### Determination of the shear strain between [1-100] and [0001] at which Al4AsP3 (R3m) attains a target band gap

The aim was to find the shear strain between [1-100] and [0001] for which the band gap of Al4AsP3 (R3m) equals 1.35 eV to within 0.01 eV. To this end, PBE calculations were run with VASP. Runs are available at 0, +2.25, +4.5 and +6.75 % only.

At +4.5 %, a value of 1.23 eV was obtained in the first run.

The first value lies below the target. To establish which way to proceed, a second run was carried out at 0 %. The result was 1.35 eV.

The tolerance is met, and the search is concluded with two runs in total.